Target: transverse strain of ZrMoS4 (P-6m2) equal to 0.393 %, tolerance 0.040 %. Variable: strain along [11-20] under uniaxial stress. Method: GFN1-xTB. Program: tblite. Runs are available only at the following settings: -1.5, -0.75, +0.75 and +1.5 %.

At +1.5 %, the calculated value is -0.410 %.

As a crystal that is stretched in one direction usually shrinks across it, a value that is too low indicates on which side to continue. The next run uses +0.75 % and yields -0.222 %.

Assuming a linear dependence between the last two runs gives -1.70 %. The closest setting available, -1.5 %, yields 0.400 %.

This is within the tolerance, and the search ends.